The aim is to find the pressure at which HSeC2 (C2/c) attains a change in volume per atom of -24.084 % (tolerance 0.600 %). Calculations with r2SCAN+D4 in the unnamed plane-wave code are used to answer this. Calculations are available only at the following settings: 2, 4, 6 and 8 GPa.

A first calculation is made at 6 GPa, with the result -22.295 %. A second run is needed to find the direction, the first value being too high. It is made at 8 GPa and gives -25.240 %. The results for the adjacent settings 6 GPa and 8 GPa enclose the target of -24.084 %, yet both lie outside the tolerance. The search thus ends without a match. The better of the two is 8 GPa, at -25.240 %. Linear interpolation between the results indicates a crossing at about 7.2 GPa.